Goal: find the biaxial strain in the (0001) plane at which Si3N4 (P31c) has a density of 3.12 g/cm³ (±0.01 g/cm³). All runs used LDA in SIESTA. Runs are only available at 0, +1, +2 and +3 %.

A first run at 0 % gives 3.22 g/cm³. The value is too high, and since stretching a crystal usually lowers its density, the next run uses +1 %. It gives 3.17 g/cm³. The last two runs, joined by a straight line, put the target near +2.0 %. The closest available, +2 %, gives 3.12 g/cm³. Close enough to 3.12 g/cm³, so that ends the search after three runs.